Matching a set electron affinity within a group of films with (11-20) faces

Among 9 films with (11-20) faces, one with an electron affinity of 1.71 eV (tolerance 0.10 eV) is sought. Each candidate is calculated in turn with PBEsol in the unnamed code. Earlier calculations give the band gap of each candidate:

```json
[
  {"candidate": "ScInO3(11-20)", "crystal structure": "R3c", "film": "10.8 Å", "band gap (eV)": 2.11},
  {"candidate": "AlGaSbP(11-20)", "crystal structure": "R3m", "film": "4.2 Å", "band gap (eV)": 1.63},
  {"candidate": "Li2BrCl(11-20)", "crystal structure": "P3m1", "film": "4.0 Å", "band gap (eV)": 5.54},
  {"candidate": "InAgO2(11-20)", "crystal structure": "R-3m", "film": "9.8 Å", "band gap (eV)": 0.45},
  {"candidate": "AlInAs2(11-20)", "crystal structure": "R3m", "film": "6.2 Å", "band gap (eV)": 0.37},
  {"candidate": "Mg2BrCl3(11-20)", "crystal structure": "P-6m2", "film": "10.8 Å", "band gap (eV)": 2.99},
  {"candidate": "Mg3ZnO4(11-20)", "crystal structure": "R-3m", "film": "7.5 Å", "band gap (eV)": 1.36},
  {"candidate": "In5As3N2(11-20)", "crystal structure": "R3m", "film": "7.9 Å", "band gap (eV)": 0.44},
  {"candidate": "Li2HCl(11-20)", "crystal structure": "R-3m", "film": "11.6 Å", "band gap (eV)": 3.59}
]
```

In earlier results for films with (11-20) faces, band gaps and electron affinities mostly move in opposite directions, a larger band gap going with a smaller electron affinity. This guides the choice.

For Mg3ZnO4(11-20), tried first, the electron affinity comes out at 3.28 eV. Too high, hence Li2HCl(11-20), with band gap 3.59 eV, which is larger. It gives 1.77 eV. So this crystal is the one sought.